The goal is to find, among 14 crystals that contain germanium, a crystal with an effective electron mass of 0.155 mₑ. A deviation of 0.010 mₑ is accepted. The effective electron mass of each candidate is computed separately with rSCAN in VASP. Before these calculations, all structures had been relaxed with PBEsol.

The candidates and their band gaps, known from earlier calculations, are shown in the table below.

| candidate | structure | band gap (eV) |
|---|---|---|
| ZrTiGe2O6 | Fm-3m | 2.00 |
| MgGeN2 | R3m | 0.57 |
| SiGe3O8 | P2/m | 2.80 |
| Mg2SiGeO6 | R3 | 5.43 |
| ZnGeN2 | R-3m | 1.25 |
| Zr3GeO8 | Pmm2 | 2.60 |
| SiGe | R3m | 0.73 |
| Ca12SiGe3O4 | Pmm2 | 0.32 |
| Ba4GeTe4Se | R3m | 1.00 |
| Hf3Ge3N8 | P-6 | 2.08 |
| Si2GeSnO8 | Imm2 | 3.31 |
| SiGe2SnO8 | Pm | 2.45 |
| Zr2HfGeO8 | P2/m | 2.31 |
| GePbTeS | R3m | 0.67 |

Within crystals that contain germanium, the band gaps and effective electron masses from earlier results mostly rise together. A larger band gap thus points to a larger effective electron mass. This guides which candidate is tried next.

1. The search begins with Ca12SiGe3O4, which gives an effective electron mass of 0.085 mₑ.
2. This is too low. A crystal with a larger band gap is next: Ba4GeTe4Se, with 1.00 eV. It gives 0.363 mₑ.
3. A straight line through the last two results puts the target at a band gap of about 0.49 eV. Of the crystals left, MgGeN2 comes nearest with 0.57 eV, and it gives 0.154 mₑ.

MgGeN2 gives 0.154 mₑ, which meets the target. Three runs were made in all.